# Searching gallium-doped crystals for a chosen substitution energy

This entry searches 13 gallium-doped crystals for a substitution energy of 0.8 eV. A deviation of 0.2 eV is accepted. Each candidate is calculated in turn with r2SCAN in VASP 6.6.1.

Each candidate has a distance to the site's neighbours from earlier calculations. These values are collected in the table.

| candidate | crystal structure | defect | mean distance to neighbours (Å) |
|---|---|---|---|
| SrSiO3 | cubic perovskite | Ga-doped, cell of 40 atoms | 1.9738 |
| MgCdS2 | R-3m | Ga-doped, cell of 28 atoms | 2.6476 |
| In2Pt8As | P4/mmm | Ga-doped, cell of 44 atoms | 2.7981 |
| Mg2InAgTe4 | I-42m | Ga-doped, cell of 32 atoms | 2.6528 |
| AlIn2Sb3 | I-4m2 | Ga-doped, cell of 30 atoms | 2.6961 |
| TiSiO4 | F-43m | Ga-doped, cell of 24 atoms | 1.8121 |
| SiGeO4 | P-42_1m | Ga-doped, cell of 24 atoms | 1.9357 |
| AlRh3 | P6_3/mmc | Ga-doped, cell of 24 atoms | 2.6895 |
| ZrHfGe2O8 | I-4 | Ga-doped, cell of 24 atoms | 1.8602 |
| Cs2ReCl6 | Fm-3m | Ga-doped, cell of 36 atoms | 2.3937 |
| SiPbC2 | P3m1 | Ga-doped, cell of 36 atoms | 2.1222 |
| Ru4SiGe3 | R3 | Ga-doped, cell of 32 atoms | 2.5159 |
| HfN | rock salt | Ga-doped, cell of 32 atoms | 2.1746 |

The choice of candidate follows a rule for gallium-doped crystals. In earlier results, a larger distance to the site's neighbours mostly came with a lower substitution energy.

1. First, Ga-doped TiSiO4 is calculated. It gives 6.0 eV.
2. The value is too high. The search moves to a larger distance to the site's neighbours. For Ga-doped In2Pt8As, with 2.7981 Å, the result is 0.1 eV.
3. The linear estimate from the last two results is a distance to the site's neighbours of roughly 2.6811 Å. Ga-doped AlRh3, with 2.6895 Å, is the closest of those left, and its result is 0.7 eV.

This crystal is the one that was looked for.